**Finding the pressure at which InAlN2 (P3m1) reaches a target band gap**

The band gap of InAlN2 (P3m1) depends on the pressure. Runs with r2SCAN in VASP are used to find where it comes to 1.43 eV, within 0.01 eV. Runs can only be done at 0, 1.5, 3, 4.5 and 6 GPa. Nothing in between is available.

We start at 0 GPa and obtain 1.38 eV. Run 1 was at an end of the available range. The value was too low. The search continues on the one remaining side. Setting 1.5 GPa gives 1.41 eV. The linear estimate from the last two runs puts the target near 2.5 GPa. We run at 3 GPa, the closest setting, and obtain 1.43 eV. This lies within the tolerance, and the search ends.